The biaxial strain in the (001) plane at which the density of Ru2BrCl5 (Amm2) reaches 4.22 g/cm³, within 0.02 g/cm³, was determined by calculations with PBE+D3(BJ) in VASP. The settings at which runs are possible are limited to -3, -1.5, 0, +1.5 and +3 %.

At 0 %, the first run gave 4.13 g/cm³. So far the value is too low. The next setting, -3 %, was picked on the side indicated by the fact that stretching a crystal usually lowers its density, and it gave 4.30 g/cm³. A straight line through the last two runs reaches the target at about -1.6 %. The nearest available setting, -1.5 %, was run next and gave 4.22 g/cm³. The target of 4.22 g/cm³ is met within the tolerance, so no further runs were needed.